## Search among crystals of two elements for a target band gap

The aim was to find which of 10 crystals of two elements had a band gap of 2.95 eV, within 0.20 eV. The band gap was calculated for one candidate at a time with r2SCAN+rVV10 in the unnamed code. The mean atomic mass of every candidate was already known and is listed below.

```
candidate    structure  mean atomic mass (u)
PbTe       zinc blende                 167.4
SiS2              Ibam                  30.7
ZnS               P3m1                  48.7
SiO2            Cmc2_1                  20.0
CaSi              Cmcm                  34.1
BaTe       zinc blende                 132.5
Si3Mo5          I4/mcm                  70.5
PdAl         CsCl type                  66.7
NaH          rock salt                  12.0
Cs2O              R-3m                  93.9
```

For crystals of two elements, earlier results indicated that the band gap is mostly smaller where the mean atomic mass is higher. This was used to pick candidates.

The first candidate was PdAl, with a band gap of 0.00 eV. Since the value was too low, NaH was calculated next, as its mean atomic mass of 12.0 u was lower. The result was 4.39 eV. From the last two results, a straight line pointed to a mean atomic mass of about 29.9 u. The remaining crystal closest to this was SiS2, with 30.7 u. Its result was 3.09 eV. This crystal satisfied the target within the tolerance, and no further candidates were checked.